Using HSE06 in the unnamed plane-wave code, we search for the biaxial strain in the (100) plane at which the Fermi velocity of MoB (Cmcm) comes to 6.9 ×10⁵ m/s, allowing a deviation of 0.1 ×10⁵ m/s. We can run the calculation only at 0, +1.2, +2.4 and +3.6 %.

The search opens with a run at +2.4 %. It yields 7.2 ×10⁵ m/s. This value is too high, and one run does not tell us which way to go, so we add a second run at +1.2 %. It gives 7.4 ×10⁵ m/s. A straight line through the last two runs reaches the target at about +4.2 %. The nearest available setting is +3.6 %, and it gives 6.9 ×10⁵ m/s. This meets the target 6.9 ×10⁵ m/s within the tolerance and ends the search after three runs.